At which biaxial strain in the (001) plane does the mean nearest-neighbour distance of In2ICl (Amm2) hit 3.023 Å, within 0.002 Å? We find out by running rVV10 calculations in Quantum ESPRESSO. The settings available for runs are 0, +1.2, +2.4 and +3.6 %, and only those.

First up is 0 %, giving 3.055 Å.

Too high at the very first setting, which was already at the edge of the range. So the search can only continue on one side, and +1.2 % is the next stop. It returns 3.041 Å.

From the last two runs, a linear estimate lands at about +2.7 %. The closest setting we can use is +2.4 %. Result: 3.028 Å.

Still short of the target after a step in the right direction, we continue to +3.6 %, which gives 3.017 Å.

Neither +2.4 % nor +3.6 % gets within the tolerance, although the target of 3.023 Å lies between their results. The closer of the two is +2.4 % (3.028 Å). Drawing a straight line between them, the target would be reached at roughly +2.9 %.

Here is the full list of runs described above, in order:

```
strain (%)  mean nearest-neighbour distance (Å)
0                                         3.055
1.2                                       3.041
2.4                                       3.028
3.6                                       3.017
```